Target: an effective electron mass of 0.23 mₑ, within 0.03 mₑ. Candidates: 13 crystals that contain sulfur. Method: r2SCAN in the unnamed code, one candidate per run.

Values of band gap for each candidate, from earlier calculations, are listed below.

```
candidate   structure  band gap (eV)
KInS2          I4/mcm           2.72
ZnCr2S4        spinel           0.93
GaInS3            R32           0.90
GaPSe2S2           C2           2.17
BaNa2SiS4       I-42m           3.35
Na2GaInS4         I-4           2.84
NaAlS2          I-42d           4.36
TaCu3SeS3         R3m           1.99
In2Cu2Te3S         C2           0.40
Ga2Cu2TeS3         C2           0.97
Be4SO3          P-43m           3.35
Ag5PS4Cl2        Amm2           1.83
AlAgS2           P3m1           2.32
```

For crystals that contain sulfur, earlier results indicate that a larger band gap mostly goes with a larger effective electron mass. The next candidate is chosen on this basis. For In2Cu2Te3S, the first candidate, the calculated effective electron mass is 0.06 mₑ. Too low. Moving to a larger band gap, the next run is Ga2Cu2TeS3 (band gap 0.97 eV), with a result of 0.15 mₑ. Fitting a straight line to the last two points, the target corresponds to a band gap near 1.48 eV. Ag5PS4Cl2, at 1.83 eV, is the nearest candidate left and yields 0.26 mₑ. This meets the target of 0.23 mₑ, so the search ends with this crystal after three runs.